We want to find the pressure at which the c-axis product of resistivity and mean free path of Hf (hcp) reaches 11.99 ×10⁻¹⁶ Ω m², within 0.03 ×10⁻¹⁶ Ω m². We answer this with calculations using r2SCAN in the unnamed code. The runs are limited to 0, 1, 2 and 4 GPa.

At 0 GPa, the first run gives 12.23 ×10⁻¹⁶ Ω m².

The search started at one end of the range, and the result was too high. That leaves only the settings on one side. I chose 2 GPa for the next run. The result was 11.98 ×10⁻¹⁶ Ω m². This is within the tolerance, and the search is finished.